Here the work function of TiSnSe4 (single layer) should come out at 5.785 eV, within 0.010 eV. The unknown is the biaxial strain in its plane. We search for it with PBE runs in GPAW. We can only run the calculations at -1.6, -0.8, 0, +0.8 and +1.6 %.

The first run is at −0.8 %. It gives 5.750 eV. This falls short of the target. One result alone does not show the direction, so the next run is at +0.8 %. It returns 5.857 eV. A straight line through the last two runs reaches the target at about −0.28 %. The nearest setting available is 0 %. It gives 5.808 eV. The search ends without a match. Results for the neighbouring settings −0.8 % and 0 % bracket 5.785 eV, but neither is close enough. We keep 0 %, which gives 5.808 eV. A straight line between them meets the target near −0.32 %.